Goal: find, among 15 crystals that contain indium, one with a band gap of 1.084 eV (±0.100 eV). Each candidate is calculated in turn with PBE in Quantum ESPRESSO. The crystal structures used here were relaxed with PBEsol first. The table gives the mean atomic mass, known beforehand for all candidates.

```
candidate	mean atomic mass (u)
GaIn2As3 (Cm)	87
ScAl2InN4 (P2/m)	34
In2Se3 (P6_1)	93
In5BiSb4 (Cm)	127
Nb6InTl (Pm-3)	110
InBP2 (P3m1)	47
AlIn2As3 (I-4m2)	80
Al2GaInSbAs3 (Pm)	73
InCu4Ag (P-6m2)	79
AlInO3 (R3c)	38
CuInS2 (P3m1)	61
Y2Sc2GaInN6 (C2)	45
ScGaIn2N4 (Cm)	50
ScGaIn2O6 (R3)	44
Al4GaInN6 (Cm)	31
```

Going by past results for crystals that contain indium, those with a higher mean atomic mass mostly show a smaller band gap, and the candidate is chosen accordingly. First up: In5BiSb4, giving 0.000 eV. Fell short. Next, In2Se3, whose mean atomic mass is lower at 93 u, gives 1.078 eV. It matches 1.084 eV, which ends the search after two runs.